## Setting the volume per atom of Bi2Sb2Te3S3 (Cm) through the share of Te replaced by Se

At which share of Te replaced by Se does the volume per atom of Bi2Sb2Te3S3 (Cm) reach 28.173 Å³, within 0.100 Å³? Answered by MACE-MPA-0+D3(BJ) calculations in MACE 0.3.16. Only 0, 16.7, 66.7, 83.3 and 100 % are available as settings.

The first setting, 66.7 %, gives 26.977 Å³. Too low, and the direction is not yet known, so a second run at 100 %: 25.887 Å³. By a linear estimate the target lies at about 30 %. Next run at 16.7 %, the nearest setting: 28.232 Å³. Done: 16.7 % gives 28.232 Å³, close enough to 28.173 Å³, in three runs.